## Minimum direct gap of YAlO3 (R32) as a function of biaxial strain in the (0001) plane, and where it meets the target

The question here is at which biaxial strain in the (0001) plane the minimum direct gap of YAlO3 (R32) reaches 4.6 eV, within 0.1 eV. I answered it with PBEsol calculations in GPAW. Keep in mind that we can run it at -2, -1, 0, +1 and +2 %, and at no other setting.

The first run, at 0 %, gave 4.3 eV.

That is too low, and from one run alone it isn't clear which way to go, so the second run was at -1 %. It gave 4.6 eV.

That meets the target within the tolerance, so there was no need to go further. In all, the search used two runs.